Finding the biaxial strain in the (100) plane that gives Ba2HfTiO6 (P4/mmm) a chosen density

Using VASP with PBEsol, we search for the biaxial strain in the (100) plane at which Ba2HfTiO6 (P4/mmm) reaches a density of 7.471 g/cm³, within 0.020 g/cm³. Calculations are available only at the following settings: -1.5, -0.75, 0, +0.75 and +1.5 %.

The first run, at 0 %, gives 7.327 g/cm³.

The value so far is too low. Since stretching a crystal usually lowers its density, the next setting should lie on the side this indicates, so we try -1.5 %. It gives 7.484 g/cm³.

This lies close enough to the target, and we stop here.